Finding the biaxial strain in the (001) plane at which NaBH8O7 (P-1) reaches a target volume per atom

For NaBH8O7 (P-1), a volume per atom of 8.829 Å³ is wanted, within 0.020 Å³. The biaxial strain in the (001) plane that gives it is found from MACE-MPA-0+D3(BJ) calculations in MACE 0.3.16. Calculations can be carried out at -2, -1, 0, +1 and +2 %, and at no other settings.

The search is started at 0 %. The result is 8.653 Å³.

The present value is too low. The side to search is set by a known relation: stretching a crystal usually gives it more volume. Accordingly +2 % is used. It yields 8.824 Å³. The result is close enough to 8.829 Å³, and the search is complete.